The question considered here is which strain along [0001] under uniaxial stress gives WSiC2 (P6_3mc) a density of 8.49 g/cm³, to within 0.01 g/cm³. It is answered with PBE calculations carried out in GPAW 26.7.0. The set of settings at which calculations were possible is limited to -4.5, -3, -1.5 and 0 %.

A first run is made at -1.5 %, giving 8.37 g/cm³. The search has so far produced a value that is too low. As stretching a crystal usually lowers its density, the next run is made at -4.5 %, which returns 8.49 g/cm³. The calculation at -4.5 %, giving 8.49 g/cm³, meets the target, and no further runs are required.